Determination of the biaxial strain in the (100) plane that gives SiO2 (rutile) a prescribed band gap

The question considered here is at which biaxial strain in the (100) plane the band gap of SiO2 (rutile) reaches 5.66 eV, to within 0.03 eV. It is answered by calculations with PBEsol+D3 in SIESTA 5.4.2. The available settings are restricted to -1.6, -0.8, 0, +0.8 and +1.6 %, and no intermediate values can be computed.

The search begins at 0 %, where the value obtained is 5.26 eV. The value falls short of the target. One run alone does not indicate the direction of change, so a further run follows at -1.6 %, giving 5.64 eV. The deviation from the target is within the tolerance, and the search ends here.